The question is which of 13 crystals of space group Cm reaches a volume per atom of 15.310 Å³ within 0.800 Å³. Calculations with PBEsol in VASP 6.6.1 address one candidate at a time. Known mean atomic mass for all candidates:

| candidate | mean atomic mass (u) |
|---|---|
| MgZr2ZnO6 | 36.8 |
| LaY2Al3O9 | 36.1 |
| Al3GaHg2Se4 | 86.8 |
| B4Sb2AsP | 49.1 |
| Al6NiPt3Ru2 | 84.0 |
| Cd3HgTe4 | 131.0 |
| Zr3GeO8 | 39.5 |
| WMo2Si5Ge | 65.4 |
| Nb3WC2 | 81.1 |
| MnCdTe2 | 105.6 |
| Al4Ga2Sb3As3 | 69.8 |
| Al3InBi3As | 112.2 |
| Ga2PN | 46.1 |

Among crystals of space group Cm, a higher mean atomic mass mostly goes with a larger volume per atom, according to earlier results. The search uses this.

1. The search begins with MgZr2ZnO6, which gives 10.919 Å³.
2. Below target. B4Sb2AsP, whose mean atomic mass is higher at 49.1 u, gives 15.061 Å³.

This crystal is the one sought. Search complete.